# Selecting from crystals of three elements by density

Among 16 crystals of three elements, we look for a density of 4.9 g/cm³, to within 0.3 g/cm³, running PBE in GPAW 26.7.0 for one candidate after another.

Each candidate's mean atomic mass is known in advance and listed below.

<table>
<tr><th>candidate</th><th>structure</th><th>mean atomic mass (u)</th></tr>
<tr><td>InAuO3</td><td>C2/c</td><td>72</td></tr>
<tr><td>WSiAs</td><td>P4/nmm</td><td>96</td></tr>
<tr><td>AlIn3P4</td><td>P-4m2</td><td>62</td></tr>
<tr><td>Pb2TeSe</td><td>P-4m2</td><td>155</td></tr>
<tr><td>Ti4HCl</td><td>P2/m</td><td>38</td></tr>
<tr><td>TaNbC2</td><td>Ama2</td><td>74</td></tr>
<tr><td>SiGeC</td><td>C2/m</td><td>38</td></tr>
<tr><td>Ir4Si3Ge</td><td>Pm</td><td>116</td></tr>
<tr><td>CuBiTe2</td><td>R3m</td><td>132</td></tr>
<tr><td>MgSnN2</td><td>R-3m</td><td>43</td></tr>
<tr><td>Na2TeO4</td><td>Fddd</td><td>34</td></tr>
<tr><td>Si6GeC5</td><td>P31m</td><td>25</td></tr>
<tr><td>ScVSi2</td><td>Pmn2_1</td><td>38</td></tr>
<tr><td>Ta2Ga3Ag3</td><td>P-4m2</td><td>112</td></tr>
<tr><td>Zn3SnO4</td><td>P3m1</td><td>47</td></tr>
<tr><td>Ba2OsH6</td><td>Fm-3m</td><td>52</td></tr>
</table>

Among crystals of three elements, earlier results show that a higher mean atomic mass mostly goes with a higher density, and the choice follows this.

Starting with AlIn3P4 gives 4.1 g/cm³.

Below target, so the search moves to a higher mean atomic mass: TaNbC2 at 74 u gives 10.7 g/cm³.

From the last two results, a straight line points to a mean atomic mass near 63 u. Running InAuO3, at 72 u, gives 8.3 g/cm³.

No untried candidate has a mean atomic mass between 62 u and 72 u, which is where the results so far and the search rule place the wanted crystal. The search therefore stops here. Of all results, the one for AlIn3P4 came closest, with 4.1 g/cm³.